## Target band gap among crystals that contain indium

The aim is to find which of 11 crystals that contain indium has a band gap of 0.78 eV, within 0.08 eV. The band gap is calculated with LDA (VWN) in FLEUR, one candidate at a time. The calculations use structures relaxed with r2SCAN. The table lists the known mean atomic mass of every candidate.

| candidate | structure | mean atomic mass (u) |
|---|---|---|
| InHg | R-3m | 157.70 |
| In2BSb3 | Imm2 | 100.95 |
| In2TeS | R-3m | 97.32 |
| Sc3InN4 | P-43m | 38.21 |
| Al5InN6 | P4/mmm | 27.81 |
| LuYIn6 | P4/mmm | 119.10 |
| AlIn2N3 | Immm | 49.77 |
| In2O3 | C2/m | 55.53 |
| InTlSe2 | I4/mcm | 119.29 |
| Ga2InSbAs2 | P3m1 | 87.64 |
| InAlSb2 | P3m1 | 96.33 |

In crystals that contain indium, earlier results link a higher mean atomic mass mostly to a smaller band gap. This trend guides which candidate comes next. The band gap of Al5InN6, the first candidate, comes out as 2.03 eV. To lower the result, Ga2InSbAs2 is chosen for its higher mean atomic mass of 87.64 u. It gives 0.00 eV. The last two results, joined by a straight line, point to a mean atomic mass of about 64.65 u. The nearest candidate left is In2O3 (55.53 u), which gives 0.83 eV. The result is within tolerance, and the search ends with this crystal after three runs.